Searching crystals that contain titanium for a wanted band gap

The aim is to find, among 12 crystals that contain titanium, one with a band gap of 4.38 eV, within 0.10 eV. We calculate the band gap for one candidate at a time with r2SCAN in VASP 6.6.1. For the structures, we relied on a prior relaxation with PBE. For each candidate, the mean atomic mass is already available:

| candidate | mean atomic mass (u) |
|---|---|
| TiMn2B6 (R-3m) | 24.73 |
| Ba2TiSnO6 (Amm2) | 53.72 |
| Sc4ZrTi2O12 (R-3) | 29.41 |
| Ti3P2Te3 (P-62m) | 73.54 |
| TiZn2SnO6 (C2/m) | 39.33 |
| HfTiSiGe (Pmm2) | 81.77 |
| TiAl2Cu (R3m) | 41.34 |
| HfTiSi2O8 (Cmmm) | 34.21 |
| Sr3Ti2O7 (I4/mmm) | 39.22 |
| ZrTi3O8 (Cm) | 30.23 |
| TiSiO4 (I-4) | 23.32 |
| TiNb3N4 (P-6m2) | 47.83 |

In earlier results for crystals that contain titanium, the ones with a higher mean atomic mass have mostly had a smaller band gap. We use this to pick the next candidate.

We start with ZrTi3O8, which gives 3.24 eV. The result is below the target, so the next candidate should have a lower mean atomic mass. TiMn2B6, with 24.73 u, comes out at 0.00 eV. Against the rule of thumb, TiMn2B6 moved the result away from the target. The mean atomic mass clearly isn't the whole story, so the search goes on. Since that is too low, we pick TiSiO4, whose mean atomic mass is lower at 23.32 u. Its result is 4.43 eV. That fits, so the search stops with this crystal.